Using PET-OMat-S in UPET 0.3.1, we search for the thickness of a film with (010) faces at which ScAlN2 (Pna2_1) has a mean nearest-neighbour distance of 1.893 Å, to within 0.003 Å. Calculations are available only at 3.4, 6.8, 10.3 and 13.7 Å.

A first run at 3.4 Å returns 1.855 Å. At the extreme setting the first result was too low, which leaves settings on one side only. The next run, at 10.3 Å, gave 1.913 Å. The target lies between the results at 3.4 Å and 10.3 Å, so the next run is at 6.8 Å, which lies between them. It gives 1.894 Å. With this, the search for 1.893 Å is complete after three runs.